## Searching among crystals of three elements for a given transverse speed of sound

We are given 14 crystals of three elements and wish to find one whose transverse speed of sound lies within 0.200 km/s of 5.800 km/s. The transverse speed of sound is computed for a single candidate at a time, with r2SCAN in VASP.

For each candidate the volume per atom has been calculated before, and the values are listed in the table.

```
candidate                  volume per atom (Å³)
Al4Ni3Ag (P4/mmm)                          12.8
SiCO4 (F-43m)                              13.2
Zr3TaC4 (Pm-3m)                            12.5
Mg3GaAs (Pm-3m)                            24.4
Sr4H7F (P-43m)                             16.7
TiCr3N4 (Pm-3m)                             9.2
ScInN2 (P-4m2)                             15.1
Ag3AsSe4 (Pmn2_1)                          25.3
Pb2TeSe (P4/mmm)                           32.1
Al2InP3 (P3m1)                             22.1
RbMgF3 (cubic perovskite)                  13.3
AlB2As3 (P3m1)                             16.6
Al2SbAs (P-4m2)                            26.1
InNiSn (half-Heusler)                      19.6
```

Previous results for crystals of three elements suggest that a larger volume per atom generally accompanies a lower transverse speed of sound. The choice of candidate is guided by this.

For the first candidate, ScInN2, we obtain a transverse speed of sound of 3.035 km/s. Too low, so a smaller volume per atom is wanted. We take TiCr3N4 (9.2 Å³), which yields 5.758 km/s. With this result we have found the crystal sought, and the search ends.